Finding a target transverse speed of sound among crystals that contain zirconium

Using LDA in GPAW, we calculate the transverse speed of sound of 9 crystals that contain zirconium one by one until one reaches 4.46 km/s, within 0.07 km/s. The table below lists the volume per atom of each candidate, taken from earlier calculations.

```
candidate     structure  volume per atom (Å³)
ZrGeO4             Cmmm                 10.82
Ba2ZrSnO6         Fm-3m                 13.86
ZrHfN2           P4/mmm                 11.30
ZrZnCu2         Heusler                 13.86
ZrGeO4            I-4m2                 12.07
ZrGe          rock salt                 19.30
ZrPtGe     half-Heusler                 18.74
ZrCoP      half-Heusler                 14.59
Ba2ZrTiO6         Fm-3m                 13.18
```

To choose among the candidates, we use what earlier results for crystals that contain zirconium show: a larger volume per atom mostly comes with a lower transverse speed of sound.

First calculated is Ba2ZrSnO6, and the result is 3.84 km/s. The result falls short, and the next choice is ZrHfN2, whose volume per atom of 11.30 Å³ is smaller. It yields 4.01 km/s. The value is too low. A smaller volume per atom should help, so ZrGeO4 (Cmmm) (10.82 Å³) is next. Its result is 4.43 km/s. This crystal is the one that was looked for, so the search ends here.